Using r2SCAN+rVV10 in VASP 6.6.1, the pressure was adjusted from run to run to bring the refractive index at 589 nm of TiIr (CsCl type) to 3.443, within 0.010. The available settings are limited to 0, 4, 8 and 12 GPa.

The first run, at 0 GPa, gives 3.678.

The first run used a setting at one end of the available range, and its value was too high. Only settings on one side therefore remain, and the next is 4 GPa, which gives 3.588.

On a straight-line estimate the target falls at about 10.4 GPa, so the next run is at the nearest setting, 12 GPa. It gives 3.448.

That lies close enough to 3.443, and the search stops after three runs.